The aim here is to find the biaxial strain in the (001) plane at which the density of HfTi2Ni2Si3 (Pm) equals 6.929 g/cm³ to within 0.004 g/cm³. The calculations use PBEsol as implemented in VASP. Calculations are available only at 0, +1, +2 and +3 %.

Beginning at 0 %, the calculation returns 6.984 g/cm³.

It is known that stretching a crystal usually lowers its density. Given a result that is too high, the search continued with +2 %, which gave 6.931 g/cm³.

This satisfies the tolerance around the target 6.929 g/cm³, and the search concludes after two runs.